## Selecting from point defects in crystals that contain molybdenum by substitution energy

The task: find which of 8 point defects in crystals that contain molybdenum reaches a substitution energy of 2.420 eV, within 0.100 eV, calculating one candidate at a time with PBE in VASP 6.6.1. The change in volume per atom of the candidates, taken from earlier calculations, is listed below.

```
candidate   crystal structure                      defect  change in volume (%)
ZrMo2             cubic Laves  Ti-doped, cell of 24 atoms                -0.937
NiMoSi           half-Heusler  Cu-doped, cell of 24 atoms                 0.512
Cr2WMoN4                 P3m1  Ti-doped, cell of 32 atoms                -0.327
Ta2AlMoN2                P4mm   F-doped, cell of 24 atoms                 1.460
WMoO6                    Amm2  Ta-doped, cell of 32 atoms                 0.130
W2MoC3                  P-6m2   B-doped, cell of 24 atoms                 0.716
Hf2TiMoSi4                 Pm  Sn-doped, cell of 32 atoms                 2.374
Ta2WMoN4                P-6m2  Pb-doped, cell of 32 atoms                 3.169
```

In earlier results for point defects in crystals that contain molybdenum, change in volume per atom and substitution energy mostly rise together, a larger change in volume per atom coming with a higher substitution energy. The next candidate is chosen accordingly.

First comes Ta-doped WMoO6, which gives -1.123 eV. Too low. Moving to a larger change in volume per atom, the next candidate is Pb-doped Ta2WMoN4 (3.169 %), which yields 6.411 eV. A straight line through the last two results puts the target at a change in volume per atom of about 1.559 %. Of the crystals left, F-doped Ta2AlMoN2 comes nearest (1.460 %), and it gives 0.503 eV. Linear estimate from the last two results: a change in volume per atom of about 2.015 %. Next is Sn-doped Hf2TiMoSi4, nearest at 2.374 %, giving 2.182 eV. The results so far and the rule that guided the search place the wanted change in volume per atom between 2.374 % and 3.169 %, but no untried candidate falls in that range. The closest result, after four runs, was that of Sn-doped Hf2TiMoSi4, at 2.182 eV.